**Searching crystals of space group Pm for one with the wanted minimum direct gap**

Here is how I searched 8 crystals of space group Pm for a minimum direct gap of 1.84 eV, to within 0.05 eV. Each candidate was calculated separately with TASK in VASP. The atomic positions and cells were taken from a prior r2SCAN relaxation.

The table below gives the mean atomic mass of each candidate, known before the search.

| candidate | mean atomic mass (u) |
|---|---|
| AlGa4In3N8 | 47.65 |
| AlGa4In3Sb8 | 101.53 |
| Al3InPN3 | 33.60 |
| AlGa4In3As8 | 78.11 |
| AlGa4In3P8 | 56.13 |
| Al4PN3 | 22.62 |
| B4PN3 | 14.53 |
| Si3Sn3N8 | 39.46 |

From what we already know about crystals of space group Pm, a smaller minimum direct gap usually comes with a higher mean atomic mass. That guided the next pick. I began with AlGa4In3Sb8 and found a minimum direct gap of 0.18 eV. Too low. Next I took Si3Sn3N8, whose mean atomic mass is lower (39.46 u), and got 2.67 eV. A straight line through the last two results puts the target at a mean atomic mass of about 60.15 u. Of the crystals left, AlGa4In3P8 comes nearest (56.13 u), and it gave 1.84 eV. So this is the crystal I was looking for, and I stopped after three runs.